To find a crystal among 8 crystals that contain tellurium with an elastic constant C44 of 19.5 GPa to within 0.5 GPa, sequential PBE+D3(BJ) calculations were carried out in Quantum ESPRESSO. For each candidate, the mean nearest-neighbour distance had been obtained in earlier calculations. These values are shown below.

```
candidate	mean nearest-neighbour distance (Å)
LaTeCl (P6_3mc)	3.00
InTe (P-6m2)	2.82
Al2TeSe (R3m)	2.55
HgTe (P3_221)	2.76
BiTeF (P6_3mc)	2.70
Sb2Te2ICl (P3m1)	2.99
Bi2Te2ICl (P3m1)	3.05
BiSbTe2Se (R3m)	3.02
```

Among crystals that contain tellurium, a larger mean nearest-neighbour distance had mostly gone with a higher elastic constant C44 in earlier results, and this was used to select the next candidate. The calculation for BiSbTe2Se, the first candidate, yielded 34.2 GPa. The result exceeded the target, so a candidate with a smaller mean nearest-neighbour distance was calculated next. For HgTe, with 2.76 Å, the result was 19.8 GPa. The search among crystals ended here, as this candidate matched the target within the tolerance.